**A crystal with a target longitudinal speed of sound among crystals that contain oxygen**

To find which of 13 crystals that contain oxygen comes within 0.20 km/s of a longitudinal speed of sound of 4.36 km/s, I ran PET-MAD-S 1.6 in UPET 0.3.1 for one candidate at a time.

Below is the mean atomic mass of each candidate, which is already known.

```json
[
  {"candidate": "ZrO2", "structure": "fluorite", "mean atomic mass (u)": 41.1},
  {"candidate": "CdO", "structure": "zinc blende", "mean atomic mass (u)": 64.2},
  {"candidate": "NaLiVBiO6", "structure": "R3", "mean atomic mass (u)": 38.6},
  {"candidate": "Cr2CO", "structure": "P-6m2", "mean atomic mass (u)": 33.0},
  {"candidate": "MgO", "structure": "wurtzite", "mean atomic mass (u)": 20.2},
  {"candidate": "InSi2SbO8", "structure": "I-4m2", "mean atomic mass (u)": 35.1},
  {"candidate": "WMoO6", "structure": "P2_1", "mean atomic mass (u)": 47.0},
  {"candidate": "BiO2", "structure": "fluorite", "mean atomic mass (u)": 80.3},
  {"candidate": "CrWO6", "structure": "P4/mmm", "mean atomic mass (u)": 41.5},
  {"candidate": "HfWSiGeO8", "structure": "P-1", "mean atomic mass (u)": 49.3},
  {"candidate": "ZrHfGe2O8", "structure": "I-4", "mean atomic mass (u)": 45.2},
  {"candidate": "Zn4WO7", "structure": "F-43m", "mean atomic mass (u)": 46.4},
  {"candidate": "Mg4Bi2O9", "structure": "P-3c1", "mean atomic mass (u)": 43.9}
]
```

Earlier results for crystals that contain oxygen show that those with a higher mean atomic mass mostly have a lower longitudinal speed of sound. I used this to choose the candidates.

I started with Zn4WO7. Its longitudinal speed of sound comes out as 5.81 km/s. Too high. I moved to a higher mean atomic mass with CdO (64.2 u), which gives 4.38 km/s. This is the crystal I was looking for, so the search ends here.